## Search over pressure for the target lattice parameter a of AlRu2Mo (Heusler)

Runs with PET-OMat-S in UPET 0.3.1 determine at which pressure the lattice parameter a of AlRu2Mo (Heusler) equals 6.0995 Å, within 0.0050 Å. Only the settings 0, 3, 6 and 9 GPa are available for runs.

A first run at 0 GPa returns 6.1090 Å. The value so far is too high. Since pressure usually shortens the lattice parameters, the search moves to 6 GPa, which gives 6.0604 Å. With the target bracketed by 0 GPa and 6 GPa, the next setting is 3 GPa, which gives 6.0839 Å. Between 0 GPa and 3 GPa there is no further setting, and the target of 6.0995 Å sits between their results. Neither is within the tolerance. The search reports 0 GPa as the closest, at 6.1090 Å, and estimates by a straight line that the target lies near 1.1 GPa.